### Screening crystals that contain indium for a chosen mean nearest-neighbour distance

This search covers 12 crystals that contain indium. The target is a mean nearest-neighbour distance of 2.6567 Å, within 0.0300 Å, and each candidate gets its own PBE run in VASP. The mean atomic mass of each candidate is already known:

```
candidate      structure  mean atomic mass (u)
AlGa2InSb4            Pm                  96.0
GaInO3              R-3c                  46.5
GaIn2SbP2           P3m1                  80.5
GaIn2Sb3              Pm                 110.8
LuInPt             P-62m                 161.6
In2GeI3Cl3           R3m                  87.7
AlIn3As4             R3m                  83.9
ScInSiGeO7            C2                  33.9
Y2AlIn2N5           Imm2                  50.4
GaIn4As2N3           R3m                  72.1
In2TeS              Fdd2                  97.3
Al2GaInSb2As2         C2                  79.0
```

Earlier results show a trend for crystals that contain indium. A higher mean atomic mass usually comes with a larger mean nearest-neighbour distance. We choose candidates with this in mind.

The search begins with GaIn2Sb3. The result is 2.7722 Å. This is too high, so we pick a crystal with a lower mean atomic mass: In2TeS, at 97.3 u. It gives 2.6439 Å. This crystal is the one we were looking for.